**Reaching a target band gap in LuYO3 (P3m1) by adjusting the strain along [0001] under uniaxial stress**

Which strain along [0001] under uniaxial stress gives LuYO3 (P3m1) a band gap of 4.07 eV, within 0.01 eV? Calculations with PBEsol, carried out in CP2K 2026.2, settle this. Runs can be carried out at 0, +0.8, +1.6 and +2.4 %, and at no other setting.

Starting at 0 %, the calculation returns 4.16 eV. The first run used an extreme setting, and its value was too high. Only settings on one side therefore remain. The next run uses +1.6 %. It gives 4.10 eV. A straight line through the last two runs reaches the target at about +2.40 %. The nearest available setting is +2.4 %, which gives 4.07 eV. The target of 4.07 eV is thus met within the tolerance. The search ends after three runs.